Using VASP with PBEsol, we search for the pressure giving MnFe6Co (Pmm2) a lattice parameter c of 4.179 Å, within 0.003 Å. We can run at 0, 4, 8, 12 and 16 GPa only.

A first run at 12 GPa returns 4.164 Å. It is known that pressure usually shortens the lattice parameters. As the current value is too low, the search moves to 8 GPa and obtains 4.180 Å.

Since this falls within the tolerance, no further run is needed. An interpolation between runs gives about 8.25 GPa for exactly 4.179 Å.